### Log: screening point defects in crystals that contain oxygen by maximum gap near the Fermi level

Target: a maximum gap near the Fermi level of 4.64 eV, within 0.10 eV, among 8 point defects in crystals that contain oxygen. Calculations are PBE in VASP, one candidate per run. Listing the distance to the site's neighbours of each candidate, taken from calculations done before:

| candidate | crystal structure | defect | mean distance to neighbours (Å) |
|---|---|---|---|
| RbNa2BO3 | Pmmn | Ge-doped, cell of 28 atoms | 1.788 |
| Si3SnO8 | C2/m | 4.17% N | 1.914 |
| Sc2Si2O7 | C2/m | In-doped, cell of 33 atoms | 2.207 |
| Al2SiO5 | P-1 | Sn-doped, cell of 32 atoms | 2.189 |
| Sr2ZrHfO6 | I4/m | F-doped, cell of 30 atoms | 2.240 |
| SnSe2O6 | Pa-3 | V-doped, cell of 36 atoms | 1.940 |
| Bi2SeO2 | I4/mmm | Ti-doped, cell of 25 atoms | 1.976 |
| RbClO3 | R3m | 14.3% Sr | 2.765 |

From what I have seen before for point defects in crystals that contain oxygen, the distance to the site's neighbours and the maximum gap near the Fermi level tend to rise together. I pick candidates on that basis.

The first candidate is Ge-doped RbNa2BO3, and its maximum gap near the Fermi level comes out as 1.71 eV. To bring the value up I chose F-doped Sr2ZrHfO6, whose distance to the site's neighbours of 2.240 Å is larger. Its result is 3.96 eV. The result is below the target, so I picked RbClO3 with 14.3% Sr, with a larger distance to the site's neighbours of 2.765 Å. Result: 4.57 eV. Close enough to 4.64 eV. This is the one.